Looking through crystals of space group P3m1 for the right density

Among 12 crystals of space group P3m1, we are looking for a density of 4.258 g/cm³, within 0.300 g/cm³, calculating one candidate after another with PBEsol in VASP 6.6.1. The table gives the known mean atomic mass of each candidate.

```
candidate  mean atomic mass (u)
Ta2VWP4                    90.1
TiSi2SnO8                  29.2
In2Cu3Ag                   88.0
MnMoAsP                    64.2
TaNbN                      96.0
Si3Ge2C                    40.3
ScBiO3                     60.4
Ga3InB2P6                  44.3
InAuSe2                   117.4
Si3SnC4                    31.4
B3SbAs2                    50.7
Si2C                       22.7
```

Among crystals of space group P3m1, a higher mean atomic mass has mostly gone with a higher density in earlier results, so that is our guide here.

Our first calculation, for TiSi2SnO8, gives 2.259 g/cm³. To bring the value up to the target, we chose a crystal with a higher mean atomic mass, namely B3SbAs2 at 50.7 u. The result is 5.585 g/cm³. A linear estimate from the last two results points to a mean atomic mass near 42.1 u. The nearest remaining candidate is Si3Ge2C (40.3 u), which gives 3.862 g/cm³. Drawing a straight line through the two latest results, the target should sit at a mean atomic mass of roughly 42.7 u. Among those left, Ga3InB2P6 is nearest at 44.3 u. Its result is 4.114 g/cm³. This crystal meets the target of 4.258 g/cm³, which completes the search.